## Finding the pressure that gives ScNbO4 (P-4m2) a wanted density

Calculations with PBE in Quantum ESPRESSO 7.5 are used to determine the pressure at which the density of ScNbO4 (P-4m2) comes to 5.69 g/cm³, within a tolerance of 0.03 g/cm³. The settings available for the runs are limited to 0, 5, 10, 15 and 20 GPa.

A first calculation at 5 GPa returns 5.33 g/cm³. The result up to this point is too low. It is known that pressure raises the density, so the setting has to be shifted accordingly, and with 15 GPa the calculation gives 5.59 g/cm³. If the last two results are joined by a straight line, the target falls at about 18.8 GPa. The closest setting on offer is 20 GPa, which gives 5.70 g/cm³. With this result inside the tolerance, the search stops, having taken three runs in total.